Let's find, for MnFe3 (Pmma), the strain along [100] under uniaxial stress at which the density is 8.191 g/cm³, allowing 0.010 g/cm³ either way. The calculations are done with PET-OMat-S in UPET. The runs available to us cover 0, +1.5, +3 and +4.5 %, and nothing in between.

The first run, at 0 %, gives 8.222 g/cm³. Here is the reasoning. The value is too high, and stretching a crystal usually lowers its density. Following that, we pick +3 % and get 8.111 g/cm³. From a linear estimate based on the last two runs, the target should be near +0.8 %, so the next run is at +1.5 %, the nearest available, giving 8.170 g/cm³. Neither 0 % nor +1.5 % gets within the tolerance, even though 8.191 g/cm³ lies between their results and they are neighbouring settings. So no setting fits. +1.5 % is the nearer one at 8.170 g/cm³, and a straight-line estimate gives about +0.9 %.